Among 9 crystals of space group P4mm, we seek one whose refractive index is 2.49 within 0.02, calculating candidates one by one with LDA in VASP 6.6.1.

Earlier calculations give the band gap of each candidate, listed in the table below.

```
candidate  band gap (eV)
SnPbO3             1.436
Ba2HfTiO6          2.454
MgTiO3             2.798
KNbO3              1.543
Sr2HfTiO6          2.545
PbZrO3             2.082
CaTiO3             2.104
SrTiO3             1.804
BaCaCl2F2          4.762
```

Within crystals of space group P4mm, those with a larger band gap have mostly shown a lower refractive index in earlier results, and the selection follows this rule.

Calculation starts with BaCaCl2F2, whose refractive index comes out at 1.80. The value is too low, which points to a smaller band gap. The next candidate, SrTiO3 at 1.804 eV, gives 2.53. From a linear estimate, the target should correspond to a band gap of about 1.966 eV. Next is PbZrO3, whose band gap of 2.082 eV is nearest to that, giving 2.49. With this result the crystal sought is found, and no further candidates are examined.